A search over the biaxial strain in the (100) plane for a target mean nearest-neighbour distance of BaCa2AsP (P4mm)

The target is a mean nearest-neighbour distance of 2.8543 Å for BaCa2AsP (P4mm), with a tolerance of 0.0020 Å. The setting to be varied is the biaxial strain in the (100) plane. All runs use PBE in VASP. The choice of setting is limited. A run can be made at -1.6, -0.8, 0, +0.8 and +1.6 % only.

The search starts at 0 %, which gives 2.8769 Å. The current value is too high. We recall that stretching a crystal usually moves its atoms apart. This points to -1.6 % as the next setting, and the calculation gives 2.8550 Å. This is within the tolerance. No further run is needed.